Using VASP with vdW-DF-cx, we determine the share of S replaced by Se at which the formation energy of Na2S3 (Cmc2_1) comes to -0.8007 eV/atom, allowing a tolerance of 0.0070 eV/atom. Runs are limited to 0, 16.7, 66.7, 83.3 and 100 %, and no intermediate settings are available.

The initial calculation at 16.7 % yields -0.7784 eV/atom. This is too high, and a single run does not show which way to go, so a second run is made at 0 %. It gives -0.7986 eV/atom. This lies within the tolerance, and the search is complete after two runs in total.